At which biaxial strain in the (100) plane does the maximum atomic spin moment of MnSn2 (I4/mcm) reach 1.94 μB, within 0.01 μB? Calculations with LDA (VWN) in FLEUR answer this. The crystal structures come from an earlier relaxation with PBEsol. Calculations are available only at -2.25, -1.5, -0.75 and 0 %.

The first result, at -1.5 %, is 1.98 μB. A second run is needed to find the direction, as the value is too high. At 0 % it gives 2.05 μB. Through the last two results, a straight line meets the target at about -2.36 %, so the next run is at -2.25 %. It gives 1.95 μB. This is within the tolerance, so the search ends after three runs.